# Finding the biaxial strain in the (001) plane that gives AlCuSiSe4 (I-4) a target volume per atom

Calculations with PBE in the unnamed plane-wave code are used to find out at which biaxial strain in the (001) plane the volume per atom of AlCuSiSe4 (I-4) equals 22.91 Å³, to within 0.08 Å³. Runs are available only at the following settings: -3, -1.5, 0, +1.5 and +3 %.

Starting at 0 %, the calculation returns 23.29 Å³. Because stretching a crystal usually gives it more volume, and the value so far is too high, the workflow moves to -3 %. This run gives 22.52 Å³. A linear estimate from the last two results places the target near -1.5 %. The next run is therefore at -1.5 %, the closest setting available, and it gives 22.92 Å³. This value matches 22.91 Å³ within the tolerance, which ends the search.